This entry searches 12 crystals that contain selenium for an electronic permittivity of 6.849 within 0.080. Each candidate is calculated in turn with r2SCAN in the unnamed code. Earlier calculations provide the band gap for all candidates, as shown here.

| candidate | band gap (eV) |
|---|---|
| K2Na2GeSe4 (Fddd) | 2.04 |
| Mg8Se3S5 (P3m1) | 3.38 |
| Sn2SeS3 (C2) | 2.13 |
| Mg2Zn2CdSe5 (Imm2) | 2.00 |
| BaSe (rock salt) | 2.39 |
| BeCu2SiSeS3 (Cm) | 1.59 |
| MgZnSeS (Cc) | 2.92 |
| Zn2SeS (Pmn2_1) | 2.15 |
| CuAg2Se2C3SN3 (Cm) | 2.16 |
| Ca2MgSe3 (Cc) | 3.50 |
| LiAlSe2 (I-42d) | 3.54 |
| BaYSe2F (P4/mmm) | 1.98 |

Among crystals that contain selenium, a larger band gap has mostly gone with a lower electronic permittivity in earlier results. The choice of the next candidate relies on this, within crystals that contain selenium only. The first candidate is Ca2MgSe3, with an electronic permittivity of 3.861. The result falls short of the target. Next is BaYSe2F, whose band gap is smaller at 1.98 eV, and it gives 5.027. Below target, so a smaller band gap is needed. BeCu2SiSeS3, at 1.59 eV, gives 6.882. This crystal is the one sought, and the search ends after three runs.